Finding the biaxial strain in its plane that gives BN (single layer) a chosen ionisation energy

At which biaxial strain in its plane does the ionisation energy of BN (single layer) come to 6.051 eV, within 0.008 eV? We determine this with r2SCAN in VASP. Calculations are possible at -1, 0, +1 and +2 % and at no intermediate or further settings.

The first run, at 0 %, gives 6.035 eV. The result falls short of the target, but one run alone does not indicate the direction. A second run at -1 % gives 5.991 eV.

The result moves away from the target. A run on the other side, at +1 %, gives 6.075 eV. The target of 6.051 eV lies between the results for 0 % and +1 %, two neighbouring settings, but neither result falls within the tolerance. The closer of the two is 0 %, with 6.035 eV. A straight line between both results reaches the target at about +0.4 %.